At what pressure does the minimum direct gap of ZnCd2PbSe4 (P3m1) reach 1.326 eV, to within 0.008 eV? This question is addressed here by calculations with revPBE+D3 in SIESTA. The geometries were not optimised in this step, having previously been relaxed with PBE. The set of settings at which calculations were possible is limited to 0, 1.5, 3, 4.5 and 6 GPa.

At 0 GPa, the initial run yields 1.185 eV.

A value that is too low at an extreme setting leaves only one direction open. Accordingly, 1.5 GPa was examined next, and it gave 1.252 eV.

The last two results, joined by a straight line, indicate a setting of about 3.2 GPa. The next run uses the closest available value, 3 GPa, and gives 1.299 eV.

A straight line through the preceding two runs meets the target at approximately 3.9 GPa. Since 4.5 GPa is the nearest setting available, the calculation is made there, giving 1.331 eV.

The target is thus reached within the tolerance, and the search ends here.